Here we go through 11 crystals that contain magnesium, calculating the effective hole mass of one at a time with LDA in CP2K, until one reaches 1.04 mₑ within 0.05 mₑ. The crystal structures were relaxed beforehand with PBEsol.

The table below lists the band gap of each candidate, taken from earlier calculations.

```
candidate            band gap (eV)
MgZn7Cd2Te10 (Pm)              0.9
Mg2Hg3Te5 (Imm2)               0.3
MgZn4Hg3S8 (Pm)                0.5
Mg2SiSnN4 (I-4)                2.4
Mg3SeS2 (P31m)                 2.7
MgScGaO4 (R3m)                 3.1
Mg3CdO4 (Pm)                   1.6
Mg3Hg3SeS5 (P31m)              0.5
Mg3CdO4 (Cm)                   1.2
MgHgS2 (P3m1)                  0.6
Mg2Zn2SiGeO8 (Imm2)            2.4
```

Earlier work on crystals that contain magnesium shows that their effective hole masses mostly grow with their band gaps, so the band gap of a candidate is a fair guide to its effective hole mass.

1. First we calculate MgZn4Hg3S8 and obtain 0.28 mₑ.
2. This is too low, so we go to a crystal with a larger band gap: Mg3CdO4 (Pm), whose band gap is 1.6 eV. It gives 1.07 mₑ.

This crystal is the one we were looking for.